We search 13 films with (11-20) faces for one with an electron affinity of 4.401 eV, allowing 0.070 eV either way. Each candidate is calculated on its own, with optB88-vdW in SIESTA. The crystal structures themselves come from an earlier relaxation with PBEsol, a separate method. Each candidate's band gap is known from earlier calculations, as shown in this table:

| candidate | crystal structure | film | band gap (eV) |
|---|---|---|---|
| Al2B3SbN6(11-20) | – | 9 Å, Sb at the surface | 3.089 |
| MgZnPI(11-20) | P3m1 | 6.4 Å | 1.742 |
| GaInSbAs(11-20) | P3m1 | 8.6 Å | 1.079 |
| Si2GeC(11-20) | P3m1 | 3.5 Å | 0.246 |
| Sn2TeS(11-20) | R-3m | 4.3 Å | 1.133 |
| ZrSiC2(11-20) | R3m | 8.2 Å | 0.771 |
| Ga2InAs3(11-20) | P3m1 | 6.2 Å | 0.383 |
| TlBiTeSe(11-20) | R3m | 6.6 Å | 0.291 |
| MgZnCdP2(11-20) | – | 8 Å, Cd at the surface | 0.406 |
| Al2InB3N6(11-20) | – | 9 Å, In at the surface | 0.795 |
| GaIn2P3(11-20) | P3m1 | 4.1 Å | 1.822 |
| InAgO2(11-20) | R-3m | 6.6 Å | 0.606 |
| GaInSbP(11-20) | R3m | 8.4 Å | 0.902 |

Here is a helpful pattern from earlier results: among films with (11-20) faces, the electron affinity mostly falls as the band gap rises. So we let the band gap guide our choice. We start with GaInSbP(11-20). Its electron affinity comes out as 3.921 eV. Since the result is too low, the next candidate should have a smaller band gap. We take MgZnCdP2(11-20) (0.406 eV) and get 4.044 eV. Too low. So we look for a smaller band gap and choose Si2GeC(11-20), at 0.246 eV. Its result is 4.438 eV. We have found our crystal, so the search is finished.